The aim is to find the pressure at which the band gap of LiCl (rock salt) reaches 6.877 eV, within 0.010 eV. This is determined by calculations with PBE in Elk. Prior to these calculations, the structures had been relaxed using PBEsol. The runs are restricted to the settings 0, 2, 4 and 6 GPa.

The first run, at 0 GPa, gave 6.519 eV. A value that was too low was obtained with the first run, which used an extreme setting. Settings on one side only are left to be tried. 4 GPa was run next and yielded 6.851 eV. The change was in the right direction but insufficient, and 6 GPa was therefore tried next, yielding 6.878 eV. This is within the tolerance of the target, and the search was ended after three runs. If exactly 6.877 eV is required, interpolation between the runs gives a setting of about 5.93 GPa.